Search among crystals that contain selenium for a target density

Among 13 crystals that contain selenium, one with a density of 7.1 g/cm³, within 0.2 g/cm³, was sought. Candidates were calculated one after another with PET-OMat-S+D3(BJ) in UPET 0.3.1.

The table below gives the known mean atomic mass of every candidate.

| candidate | mean atomic mass (u) |
|---|---|
| Mg4TeSe3 (Cm) | 57.72 |
| AgSbSe2 (P3m1) | 96.89 |
| Hg2SeS (P-4m2) | 128.05 |
| W2Mo2Se7S (Pm) | 95.37 |
| Cd4Te3Se (Pmm2) | 113.93 |
| Cd3HgSe4 (Cm) | 106.71 |
| Sr4Se3S (Pm-3m) | 77.43 |
| SrSe (rock salt) | 83.30 |
| Ga8TeSe7 (P3m1) | 77.39 |
| Ga8Se7S (Cm) | 71.42 |
| MgInSe2I (P2/m) | 84.79 |
| Ba3Se2S (P-6m2) | 100.33 |
| AlAsSe2S2 (P-4) | 53.99 |

Earlier results for crystals that contain selenium showed that those with a higher mean atomic mass mostly had a higher density. This trend guided the choice of candidates. First, W2Mo2Se7S was calculated. Its density came out as 8.1 g/cm³. The result lay above the target. The next candidate, SrSe, had a lower mean atomic mass (83.30 u) and gave 4.6 g/cm³. The result lay below the target. The next candidate, MgInSe2I, had a higher mean atomic mass (84.79 u) and gave 5.0 g/cm³. After three runs, no crystal was found. The results and the search rule placed the mean atomic mass of the wanted crystal between 84.79 u and 95.37 u, and none of the remaining candidates lay in that interval. The nearest value came from W2Mo2Se7S, with 8.1 g/cm³.